For Sn (diamond), the aim is to find the biaxial strain in the (001) plane at which the in-plane stress comes to 1.146 GPa within 0.100 GPa. Calculations with PBE, carried out in VASP, settle the matter. At our disposal are runs at the settings -3, -1.5, +1.5 and +3 % and at no others, and it is within this set that the answer has to be found.

A first calculation at +1.5 % yields 0.764 GPa. It is known that more stretching needs more tensile stress. With the current value too low, this fixes the side on which the search must continue, and the run with +3 % returned 1.463 GPa. Between +1.5 % and +3 % there is no further setting to try, and neither of them brings the result within the tolerance of the target. The closest approach is that of +3 %, which gives 1.463 GPa. If the result varied linearly between the two, it would reach 1.146 GPa at about +2.3 %.